We want the strain along a shortest lattice vector under uniaxial stress at which the film height of Sb4Te2SeS3 (single layer) reaches 6.948 Å, within 0.005 Å, and we find it with PET-OMat-S calculations in UPET. The runs are limited to 0, +1, +2 and +4 %, and nothing in between.

Our first try is at 0 %, and it comes out at 6.973 Å. Starting at an end of the range, we get a value that is too high. That leaves one direction to search in. +2 % comes next and gives 6.921 Å. A straight line through the last two runs hits the target at about +1.0 %. The nearest setting we can use is +1 %, and it gives 6.946 Å. Close enough: the result sits within the tolerance, so the search ends here.